For RbMnF3 (cubic perovskite), the biaxial strain in the (001) plane is varied until the mean nearest-neighbour distance comes within 0.01 Å of 2.30 Å, with each setting calculated in UPET at the PET-OMat-S+D3(BJ) level. Calculations can be performed only at -4.5, -3, -1.5 and 0 %.

The first run is made at 0 % and gives 2.32 Å.

So far the result is too high. It is known that stretching a crystal usually moves its atoms apart. The search is therefore moved to −3 %, and 2.27 Å is obtained.

A linear estimate places the target at about −1.2 %. Since −1.5 % is the nearest setting available, the next run is made there, with a result of 2.30 Å.

This is within the tolerance around the target of 2.30 Å, and the search is ended after three runs.

For reference, all runs are tabulated below in order of execution.

```
strain (%)  mean nearest-neighbour distance (Å)
0                                          2.32
−3                                         2.27
−1.5                                       2.30
```